Our goal here is a volume per atom of 13.622 Å³ for GaIr (CsCl type), within 0.020 Å³. We vary the share of Ga replaced by Al and calculate each setting with r2SCAN+rVV10 in VASP 6.6.1. The settings we can actually compute are 0, 25, 50, 75 and 100 %, and that is the full list.

The first run, at 75 %, gives 13.458 Å³.

We need a higher value but can't tell the direction from one run, so we check 50 %. It gives 13.576 Å³.

We're heading the right way and need to go further, so we run 0 % and get 13.784 Å³.

With the target trapped between 0 % and 50 %, we run 25 % next, which gives 13.673 Å³.

Here the search runs out of settings. 13.622 Å³ sits between what 25 % and 50 % give, and those two are neighbours, but each falls outside the tolerance. The best we have is 50 % at 13.576 Å³. A straight line between their results crosses 13.622 Å³ near 38 %.